For BN (P6_3/mmc), I searched for the number of layers that sets its band gap to 4.923 eV, within 0.020 eV, using r2SCAN in GPAW 26.7.0. All structures were first relaxed with r2SCAN+rVV10, and the calculations start from those. The settings available to me were limited to 1, 2, 3 and 5 layers.

At 1 layer, the result is 5.242 eV. At the edge of the available range, the first setting gives a value above the target. The search is thus restricted to one side. Setting 2 layers is tried next and yields 5.065 eV. I moved the right way but fell short, so next came 3 layers, which gives 4.925 eV. Since this is within the tolerance, there was no need for another run.